At which biaxial strain in the (0001) plane does the volume per atom of MgHgSe2 (R3m) come to 29.6 Å³, within 0.1 Å³? Runs with MACE-MPA-0 in MACE were made to find out. The set of settings was fixed in advance at -1.6, -0.8, 0, +0.8 and +1.6 %, so runs could be made at these values only.

The search began at 0 %, which gave 29.0 Å³. The value so far was too low. Since stretching a crystal usually gives it more volume, the next run used +0.8 %, which gave 29.3 Å³. From the last two runs, a linear estimate pointed to about +1.60 %. At +1.6 %, the nearest setting available, the result was 29.6 Å³. The result fell within the tolerance, and no further runs were needed.

The table below records every run in the order in which it was carried out.

```
strain (%)  volume per atom (Å³)
0                           29.0
0.8                         29.3
1.6                         29.6
```